## Matching a target uniaxial stress in Pd5PtSiGe2 (Pm) through the strain along [100] under uniaxial stress

At what strain along [100] under uniaxial stress does Pd5PtSiGe2 (Pm) get a uniaxial stress of 0.58 GPa, within 0.20 GPa? Calculations with PBE in VASP answer that. The available runs are at -2, -1, +1 and +2 %, and computing at any other setting was not possible.

Starting at −2 %, the result is −1.71 GPa. Given that more stretching needs more tensile stress and that the result is too low, −1 % is next. That run returned −0.82 GPa.

A straight line through the last two runs reaches the target at about +0.6 %. The nearest available setting is +1 %, which gives 0.71 GPa. Close enough: the result is within tolerance, and three runs were needed in total.